The aim is to find the share of Ga replaced by Al at which the formation energy of Ga2PbO4 (Ama2) equals -2.299 eV/atom to within 0.040 eV/atom. Calculations were performed with PBEsol in Quantum ESPRESSO 7.5. Calculations are available only at 0, 25, 50, 75 and 100 %.

The search starts at 0 %, with a result of -1.691 eV/atom. A value that is too high at the very end of the range leaves only the settings on one side to be tried, and the search accordingly moved to 25 %, where the result was -1.891 eV/atom. Drawing a straight line through the last two points places the target at about 76 %. The run at 75 %, the nearest available setting, gives -2.296 eV/atom. This value lies within the tolerance of the target, and the search stops here.